In2CdGeO6 (P-6m2): the pressure needed for a target lattice parameter c

This search finds the pressure that gives In2CdGeO6 (P-6m2) a lattice parameter c of 12.17 Å, within 0.06 Å. Each run is a MACE-MPA-0 calculation in MACE. Calculations are available only at 0, 5, 10 and 15 GPa.

The search starts at 5 GPa, which gives 12.30 Å.
The current value is too high, and pressure usually shortens the lattice parameters. This points to 15 GPa as the next setting. It gives 11.77 Å.
The target lies between the results at 5 GPa and 15 GPa, so the next run is at 10 GPa. It gives 11.99 Å.
The settings 5 GPa and 10 GPa are neighbours, and the target of 12.17 Å falls between their results. Neither is within tolerance. The best available is 5 GPa, with 12.30 Å. Interpolation between the two suggests about 7.1 GPa.

For reference, the full set of runs follows in chronological order.

| pressure (GPa) | c (Å) |
|---|---|
| 5 | 12.30 |
| 15 | 11.77 |
| 10 | 11.99 |